**Dependence of the effective hole mass of TiO2 (rutile) on the biaxial strain in the (001) plane**

For TiO2 (rutile), the biaxial strain in the (001) plane is varied until the calculated effective hole mass equals 2.21 mₑ within 0.10 mₑ. All runs use PBE in CP2K. Calculations are available only at the settings -1.5, -0.75, 0 and +0.75 %.

The first run, at 0 %, gives 3.38 mₑ. The first result exceeds the target. To learn which way the value changes, a second run is made at −1.5 %, and it yields 2.26 mₑ. That result is within the tolerance, and the search is complete after two runs.